## Finding the right biaxial strain in the (001) plane for a chosen minimum direct gap in Zn2SeS (P-4m2)

The goal is a minimum direct gap of 1.233 eV for Zn2SeS (P-4m2), give or take 0.002 eV. The question is what biaxial strain in the (001) plane gets there. We use LDA calculations in FLEUR MaX-R8.1 to find out. These calculations start from structures that were already relaxed with PBE. Runs were possible at a fixed set of settings only. These were -1, 0, +1 and +2 %.

The first run is at 0 %. It gives 1.228 eV. This falls short of the target. A single run cannot show the trend, so we test -1 %. It gives 1.232 eV. This is close enough to the target of 1.233 eV. The search stops after two runs.